Calculations with PBEsol in the unnamed plane-wave code, done one candidate at a time, were used to find which of 10 crystals of space group I-4 has a minimum direct gap of 1.76 eV, within 0.07 eV.

The table lists the volume per atom for each candidate, from previous calculations.

```
candidate  volume per atom (Å³)
AlCu2BSe4                 18.84
Al2CuAgS4                 19.31
GaCu2BSe4                 18.93
Li2CuPS4                  18.25
InCu2BSe4                 20.13
NaH2N                     12.27
ScAl2InN4                 12.44
LuYV2O8                   11.40
AlGaHgSe4                 25.32
CaIn2Te4                  34.75
```

Earlier results for crystals of space group I-4 show that those with a larger volume per atom mostly have a smaller minimum direct gap. That guides the choice here.

First candidate: GaCu2BSe4, with a minimum direct gap of 0.91 eV. Too low, so next a crystal with a smaller volume per atom: LuYV2O8 (11.40 Å³), which gives 2.66 eV. Above target, so the next candidate has a larger volume per atom: AlCu2BSe4 at 18.84 Å³. It gives 1.38 eV. Fitting a line through the last two results gives a volume per atom of roughly 16.63 Å³. Of the remaining crystals, Li2CuPS4 comes closest with 18.25 Å³, and gives 2.06 eV. Result after four runs: no hit. Based on the values so far and the search rule, the crystal being sought should have a volume per atom between 18.25 Å³ and 18.84 Å³, but none of the untried candidates falls in that range. Closest was Li2CuPS4 at 2.06 eV.